# Target volume per atom: a search among crystals that contain bromine

This memo tracks a search through 11 crystals that contain bromine for a volume per atom of 28.6 Å³, within 0.8 Å³. Each candidate is run separately with PBEsol in Quantum ESPRESSO 7.5.

For reference, the known values of mean atomic mass are:

\begin{tabular}{lrr}
\hline
candidate & structure & mean atomic mass (u) \\
\hline
Au2BrCl & Amm2 & 127.32 \\
Cu4BrCl3 & P-43m & 55.05 \\
Hg2PBr & R3m & 128.01 \\
Cs2NaLaBr4Cl2 & I4/mmm & 81.82 \\
LiBr & rock salt & 43.42 \\
Mg3Br4F2 & I4/mmm & 47.84 \\
KBr & P6\_3/mmc & 59.50 \\
KPbBr3 & cubic perovskite & 97.20 \\
Li5BrCl4 & Immm & 25.64 \\
Cs2BrF & Heusler & 91.18 \\
Na3CrBr6 & P-31c & 60.04 \\
\hline
\end{tabular}

Among crystals that contain bromine, those with a higher mean atomic mass mostly have a larger volume per atom as well, judging by earlier results. That shapes which candidate we try. We start with Mg3Br4F2. Its volume per atom is 25.1 Å³. That is too low, so we move to a crystal with a higher mean atomic mass: Na3CrBr6, at 60.04 u. It gives 28.3 Å³. This crystal fits the requirement, which wraps up the search after two runs.